For Ti2SiSnO8 (Pmmm), which pressure brings the lattice parameter c to 6.353 Å? We accept a result within 0.007 Å. Calculations are done with r2SCAN, using VASP. Only 0, 4, 8 and 16 GPa can be used as settings.

Starting at 4 GPa gives 6.463 Å.

So far the value is too high. Physics helps here: pressure usually shortens the lattice parameters. The next run therefore uses 8 GPa and gives 6.425 Å.

The last two runs define a straight line. It meets the target at roughly 15.6 GPa. At 16 GPa, the nearest setting, we get 6.358 Å.

The tolerance is met, and no further run is needed.